Calculations with PBEsol in Quantum ESPRESSO are used to find the pressure at which the lattice parameter c of Zr2SN2 (P-3m1) equals 6.3094 Å to within 0.0060 Å. The available settings are limited to 0, 2, 4 and 8 GPa, and no runs are possible in between.

A first run at 0 GPa gives a value of 6.3672 Å.

The result so far is too high, and pressure usually shortens the lattice parameters. On that basis the search continues with 2 GPa, which returns 6.3363 Å.

A straight line through the two latest points meets the target near 3.7 GPa, so 4 GPa is chosen. Result: 6.3068 Å.

That meets the target of 6.3094 Å within the set tolerance, so no further runs are needed.